Finding a target transverse speed of sound among crystals that contain lithium

This page records a search among 11 crystals that contain lithium for a transverse speed of sound of 2.178 km/s, within 0.060 km/s. Each candidate is calculated in turn with PET-OMAD-S in UPET. Known values of mean atomic mass for all candidates are given in the following table.

| candidate | structure | mean atomic mass (u) |
|---|---|---|
| LiPt5 | P6/mmm | 163.7 |
| LiMg | WC type | 15.6 |
| Li4Cd2GeSnS8 | Pm | 43.8 |
| KLi2Sb | Heusler | 43.7 |
| Li4H3Cl | Pm-3m | 8.3 |
| Li2AlRh | F-43m | 35.9 |
| Li4Mg3ZnAs4 | P-43m | 38.8 |
| LiNbS2 | P6_3/mmc | 41.0 |
| LiI | zinc blende | 66.9 |
| LiTiAg2 | Heusler | 67.6 |
| Li3AgCl4 | Pm-3m | 33.8 |

Previous calculations on crystals that contain lithium mostly show a lower transverse speed of sound for those with a higher mean atomic mass. The search was guided accordingly.

1. The first candidate is LiTiAg2, for which 1.975 km/s is obtained.
2. Since the value is too low, a lower mean atomic mass is looked for. LiI (66.9 u) is chosen and gives 0.766 km/s.
3. For LiI, the value moved away from the target, contrary to the rule of thumb. The mean atomic mass is therefore not the only factor, and the search goes on. With the result below the target, Li4H3Cl is calculated next, as its mean atomic mass of 8.3 u is lower. This yields 4.870 km/s.
4. Following a straight line through the last two results, a mean atomic mass of about 46.7 u should fit. Li4Cd2GeSnS8, with 43.8 u, is the nearest remaining and gives 2.161 km/s.

This crystal is therefore the one that was sought, and the search ends after four runs.